The aim was to find the strain along [100] under uniaxial stress for which the mean nearest-neighbour distance of NbWMo6 (Pmmm) equals 2.754 Å to within 0.001 Å. To this end, MACE-MPA-0 calculations were run with MACE 0.3.16. The accessible settings are restricted to 0, +1.2, +2.4 and +3.6 %, and no runs are possible at any other value.

The search was started at +3.6 %. The result was 2.760 Å. So far the result is too high. It is known that stretching a crystal usually moves its atoms apart. Accordingly, +1.2 % is chosen as the next setting, and 2.748 Å is obtained. The last two results, joined by a straight line, place the target at about +2.4 %. At +2.4 %, the nearest setting available, 2.754 Å was obtained. With 2.754 Å at +2.4 %, the target of 2.754 Å is met. The search required three runs.

The complete sequence of runs is given in the following table.

| strain (%) | mean nearest-neighbour distance (Å) |
|---|---|
| 3.6 | 2.760 |
| 1.2 | 2.748 |
| 2.4 | 2.754 |